### Matching a set minimum direct gap within crystals that contain zinc

Question: which of 12 crystals that contain zinc has a minimum direct gap of 3.34 eV, within 0.10 eV? We calculate the minimum direct gap with HSE06+D3(BJ) in VASP, one candidate at a time. All structures were first relaxed with PBE. The calculations here then started from them.

For each candidate we already have the mean atomic mass:

| candidate | mean atomic mass (u) |
|---|---|
| Zn2CdSe3 (P3m1) | 80 |
| MgZnO2 (P3m1) | 30 |
| MgZn2N2 (P-3m1) | 37 |
| ZnCd3Se4 (P-43m) | 90 |
| ZnCd2S3 (P3m1) | 64 |
| Zn2PbN2 (P-3m1) | 73 |
| ZnCdTeSe (R3m) | 96 |
| Zn2CdSe2S (Cm) | 72 |
| ZnCdGe2O6 (R3) | 42 |
| ZnCdHgSe3 (P3m1) | 103 |
| ZnCdHgTe3 (P3m1) | 127 |
| Zn6Se5S (P3m1) | 68 |

Earlier results on crystals that contain zinc link the two properties. Where the mean atomic mass is higher, the minimum direct gap is mostly smaller, and this guides which candidate to try.

Zn2PbN2 first. Its minimum direct gap is 0.19 eV.

Too low. So next a crystal with a lower mean atomic mass: MgZnO2, whose mean atomic mass is 30 u. It gives 3.39 eV.

So this is the crystal we were looking for.